Screening crystals of space group P4/mmm that contain aluminium for a chosen value of the net spin moment per atom

The task is to find, among 8 crystals of space group P4/mmm that contain aluminium, a crystal whose net spin moment per atom is 1.18 μB to within 0.04 μB. Candidates are computed one by one with LDA in FLEUR MaX-R8.1. Note for reference: the atomic positions and cells were relaxed with PBEsol before these calculations were run. Earlier calculations give the following values of density of states near the Fermi level for the candidates.

```json
[
  {"candidate": "VAl2Ge", "DOS within 0.2 eV of the Fermi level (states/eV per atom)": 0.77},
  {"candidate": "Al3CoCu2", "DOS within 0.2 eV of the Fermi level (states/eV per atom)": 0.43},
  {"candidate": "Al2CoAg", "DOS within 0.2 eV of the Fermi level (states/eV per atom)": 0.48},
  {"candidate": "Mn2ZnAl", "DOS within 0.2 eV of the Fermi level (states/eV per atom)": 0.74},
  {"candidate": "Al2CoIr", "DOS within 0.2 eV of the Fermi level (states/eV per atom)": 0.37},
  {"candidate": "MnAl", "DOS within 0.2 eV of the Fermi level (states/eV per atom)": 0.60},
  {"candidate": "Al2CoNi", "DOS within 0.2 eV of the Fermi level (states/eV per atom)": 0.58},
  {"candidate": "MnAl2Fe", "DOS within 0.2 eV of the Fermi level (states/eV per atom)": 0.85}
]
```

In earlier results for crystals of space group P4/mmm that contain aluminium, candidates with a higher density of states near the Fermi level have mostly had a larger net spin moment per atom, which points the search in a useful direction.

Our first choice is MnAl. Its net spin moment per atom is 1.07 μB. The result lies below the target. We therefore move to Mn2ZnAl, with a higher density of states near the Fermi level of 0.74 states/eV per atom, and obtain 1.19 μB. So this crystal is the answer, matching 1.18 μB closely enough.